We vary the biaxial strain in the (001) plane for Mg3CuO4 (Pm-3m). The goal is a strain normal to the plane of 0.422 %, within 0.090 %. The calculations use PET-OMat-S in UPET. The runs are limited to -1, -0.5, +0.5 and +1 %.

We begin with -1 %. This gives 0.918 %.

The result so far is too high. We know that a crystal that is stretched in a plane usually gets thinner across it. So the next run uses +0.5 %. It gives -0.409 %.

A linear estimate from the last two runs points to about -0.44 %. We take the nearest setting, -0.5 %. The result is 0.453 %.

The tolerance is met. The search took three runs in total.

Every run from this section appears in the following table. The rows follow the order of the runs.

| strain (%) | normal strain (%) |
|---|---|
| -1 | 0.918 |
| 0.5 | -0.409 |
| -0.5 | 0.453 |